**Search among crystals that contain chlorine for a target band gap**

The question is which of 14 crystals that contain chlorine has a band gap equal to 5.3 eV to within 0.1 eV. Candidates are calculated one after another with vdW-DF-cx, using SIESTA. Values of formation energy for all candidates are available from earlier calculations and are given in the table.

```
candidate  structure  formation energy (eV/atom)
LiNbCl6          R-3                     -1.6793
SnBN2Cl        I-4m2                     -0.4197
Sc2Br3Cl3         R3                     -2.4287
AlAuPCl          R3m                     -0.3207
Cd2I3Cl         R-3m                     -1.0650
KAl2TlCl8       Cmmm                     -1.8252
TiBr2Cl2          P2                     -1.7478
TiBN2Cl        I-4m2                     -1.1662
PdCl2           R-3m                     -0.4749
ZrPCl          P-4m2                     -1.0271
PdBrCl          R-3m                     -0.4785
Cu4BN2Cl      P4/mmm                      0.0533
K4ZnHgCl8         Pm                     -1.8096
Cs3RbCl4       Im-3m                     -2.4403
```

In earlier results for crystals that contain chlorine, crystals with a higher formation energy mostly had a smaller band gap, and this is used to direct the search.

For Cu4BN2Cl, the first crystal calculated, the band gap comes out as 0.0 eV. To raise the result, Cs3RbCl4 is chosen, whose formation energy is lower (-2.4403 eV/atom). Its value is 5.3 eV. This is the crystal that was looked for. No further candidates are examined.